Biaxial strain in the (110) plane needed for a chosen mean nearest-neighbour distance in Zr2SiGeO8 (I-4m2)

Goal: find the biaxial strain in the (110) plane that gives Zr2SiGeO8 (I-4m2) a mean nearest-neighbour distance of 1.7208 Å, to within 0.0007 Å. Each run is a rigid-ion Morse calculation in LAMMPS. The search is limited to -1, 0, +1 and +2 %. Runs at other settings are not possible.

The first run, at 0 %, gives 1.7258 Å. So far the result is too high. We know that stretching a crystal usually moves its atoms apart. This points to −1 %, which gives 1.7209 Å. The result meets the tolerance. We stop here.